Target for Fe3CoNi4Pd4 (Pmm2): density of 9.439 g/cm³, tolerance 0.010 g/cm³. The setting varied is biaxial strain in the (001) plane. Calculations use MACE-MPA-0 in MACE. Only -1.6, -0.8, 0, +0.8 and +1.6 % are open for calculation.

Starting at 0 %: 9.513 g/cm³. Current result: too high. Because stretching a crystal usually lowers its density, +1.6 % is the setting to try next. The run gives 9.374 g/cm³. The last two runs put the target at about +0.85 % on a straight line. The closest setting, +0.8 %, gives 9.441 g/cm³. Close enough to the target of 9.439 g/cm³. Search finished.